The aim is to find the strain along the line at right angles to a shortest lattice vector under uniaxial stress at which the effective electron mass of Ga4SeS3 (single layer) equals 0.293 mₑ to within 0.005 mₑ. I use LDA calculations carried out with GPAW 26.7.0. The settings available to me were -1.6, -0.8, 0, +0.8 and +1.6 %, and I have no results in between.

I begin at 0 %, where I find 0.201 mₑ.

The value lies below the target. With only one point I cannot tell the direction, so I try -1.6 % next and obtain 0.291 mₑ. This matches the target of 0.293 mₑ within the tolerance, so I stopped the search after two runs.